**Adjusting share of Si replaced by Ge to reach a target lattice parameter a in SiO2 (rutile)**

Goal: find the share of Si replaced by Ge at which the lattice parameter a of SiO2 (rutile) equals 4.41 Å to within 0.01 Å. Method: PBEsol calculations in VASP 6.6.1. Only the following settings can be used in a run: 0, 25, 50, 75 and 100 %.

At 50 %, the first run gives 4.31 Å. Too low. A single run does not say which way to change the setting, so the next run is at 25 %. It gives 4.25 Å. A straight line through the last two runs reaches the target at about 92 %. The nearest available setting is 100 %, and it gives 4.43 Å. We know the target lies between the results for 50 % and 100 %, so we run at 75 % in between. It gives 4.37 Å. The target of 4.41 Å lies between the results of 75 % and 100 %. These two settings are neighbours, so there is nothing left to try between them, and neither result is within the tolerance. The closer result belongs to 100 %, at 4.43 Å. By linear interpolation, the target would be reached at about 92 %.